Which of 10 crystals that contain tungsten has a bulk modulus of 336 GPa, within 8 GPa? We calculate the bulk modulus for one candidate at a time. Each run uses vdW-DF-C09 in SIESTA 5.4.2. Earlier calculations give the formation energy of every candidate. These values are listed below.

```
candidate         formation energy (eV/atom)
WO3 (P6/mmm)                         −2.2861
W2S5O (I4/mmm)                       −0.4852
WMo (CsCl type)                      −0.0155
ZrHfW2Mo2 (Imm2)                     −0.1321
RhW (WC type)                        −0.0757
WMo3S8 (Pmm2)                        −1.2481
WO3 (ReO3 type)                      −2.2962
RuW (WC type)                         0.0941
WO3 (P4/nmm)                         −2.3151
WO3 (Cmcm)                           −2.3166
```

Among crystals that contain tungsten, a higher formation energy mostly goes with a higher bulk modulus. This is known from earlier results. It guides the choice of candidates.

The first candidate is WO3 (ReO3 type). Its bulk modulus comes out as 248 GPa.

Too low. We move to a higher formation energy and choose WMo3S8 (−1.2481 eV/atom). The result is 66 GPa.

WMo3S8 did not behave as the rule of thumb predicts. Its result moved away from the target. The formation energy is only a rough guide. We go on. We are below the target. Next is RuW, with a higher formation energy of 0.0941 eV/atom. Its result is 331 GPa.

The tolerance is met. We have found the crystal we were looking for.